I used r2SCAN+SOC in the unnamed code to find which of 9 crystals of space group P4/mmm that contain molybdenum reaches a density of 6.993 g/cm³. The tolerance was 0.200 g/cm³, and each run covered one candidate.

Each candidate's mean atomic mass is already available. I list them below.

```
candidate,mean atomic mass (u)
NbMoSi4,50
InMo3,101
Nb5Mo3,94
V5Mo3,68
Ti2NiMo,63
Ta5Mo3,149
PdMoSi2,65
Ti2CuMo,64
Ti2AlMo,55
```

Among crystals of space group P4/mmm that contain molybdenum, a higher mean atomic mass mostly goes with a higher density. That is what earlier results show. It guided my choice here. The first candidate is Ti2AlMo. Its density comes out as 5.658 g/cm³. That is too low. So the next candidate has a higher mean atomic mass: V5Mo3, at 68 u. It gives 8.025 g/cm³. The last two results, on a straight line, reach the target at a mean atomic mass near 62 u. Among the candidates left, Ti2NiMo is nearest with 63 u. It comes out at 7.133 g/cm³. That settles it, after three runs in total.